# A target maximum atomic spin moment among crystals that contain iron

Problem: which of 9 crystals that contain iron has a maximum atomic spin moment of 2.964 μB, within 0.050 μB? The maximum atomic spin moment is calculated with PBE in ABINIT, one candidate at a time.

The following table lists the mean nearest-neighbour distance of each candidate, known from earlier calculations.

```
candidate,structure,mean nearest-neighbour distance (Å)
VFe,CsCl type,2.500
Fe3Si,Cu3Au type,2.529
FeO,rock salt,2.154
Fe3Sb,Cu3Au type,2.729
GaFe3,Cu3Au type,2.588
BiFeO3,cubic perovskite,2.095
FeCo,CsCl type,2.467
FeH4Cl2O2,C2/m,1.378
Fe3Ge,Cu3Au type,2.583
```

In earlier results for crystals that contain iron, the mean nearest-neighbour distance and the maximum atomic spin moment mostly move in opposite directions: a larger mean nearest-neighbour distance, a smaller maximum atomic spin moment. This trend guides the search among the candidates.

First candidate: Fe3Si, with 2.168 μB. The last result is too low, so the next candidate has a smaller mean nearest-neighbour distance: BiFeO3, with 2.095 Å. It gives 2.945 μB. The result is within the tolerance, so this is the crystal that was looked for.